For TiPd4Ge (P-6m2), the lattice parameter c depends on the pressure. This search finds the pressure that gives a lattice parameter c of 5.382 Å, within 0.005 Å. The calculations are done with AM05 in VASP 6.6.1. Runs are possible only at the following settings: 0, 3, 6 and 9 GPa.

At 6 GPa, the first run gives 5.349 Å. The current value is too low. It is known that pressure usually shortens the lattice parameters. The search therefore moves to 3 GPa, which gives 5.379 Å. This value lies within the tolerance. The search is complete after two runs.